**Target minimum direct gap: candidates among crystals that contain tungsten**

The task is to find a minimum direct gap of 1.078 eV, within 0.020 eV, among 9 crystals that contain tungsten. Candidates are calculated one at a time using r2SCAN in VASP. Structures used here come from earlier relaxations with rev-vdW-DF2.

The table below lists the mean atomic mass of each candidate, which is already known:

| candidate | mean atomic mass (u) |
|---|---|
| W2Te3Se (P3m1) | 138.24 |
| W4SeS7 (P3m1) | 86.56 |
| W2TeS3 (P3m1) | 98.58 |
| W3MoSe3S5 (P3m1) | 87.06 |
| WTeS (P6_3mc) | 114.50 |
| WMo3Se8 (P-6m2) | 91.95 |
| W2Mo2Te7S (Pm) | 123.74 |
| WMoTe2SeS (P3m1) | 107.67 |
| WMo3Te8 (P-6m2) | 124.37 |

In earlier results for crystals that contain tungsten, the mean atomic mass and the minimum direct gap mostly moved in opposite directions, with a higher mean atomic mass matching a smaller minimum direct gap. This informs which candidate comes next. The first candidate is W2Mo2Te7S, and its minimum direct gap comes out as 0.864 eV. This is too low, so the next candidate has a lower mean atomic mass: WMoTe2SeS, with 107.67 u. It gives 0.902 eV. Since the value is below the target, we turn to WMo3Se8, with a lower mean atomic mass of 91.95 u. It returns 1.406 eV. From the last two results, a linear estimate points to a mean atomic mass of roughly 102.18 u. Among those left, W2TeS3 is closest with 98.58 u. It returns 1.068 eV. This crystal falls within the tolerance and is therefore the match. The search took four runs.